### Finding the biaxial strain in the (001) plane that gives Co2Pt3Si10 (I4/mmm) a chosen volume per atom

I want to find the biaxial strain in the (001) plane at which Co2Pt3Si10 (I4/mmm) has a volume per atom of 14.197 Å³, within 0.030 Å³. For this I use r2SCAN in VASP. I can only run the calculation at -2.4, -1.2, 0, +1.2 and +2.4 %, so I will restrict the search to these settings.

The first run, at 0 %, gives 14.434 Å³. The current result is too high. I use the fact that stretching a crystal usually gives it more volume, so -1.2 % is the natural next step. It gives 14.307 Å³. If the value changed linearly, the target would be reached at about -2.2 %. The closest available setting is -2.4 %. It gives 14.182 Å³. That meets the target 14.197 Å³ within the tolerance, and I stop.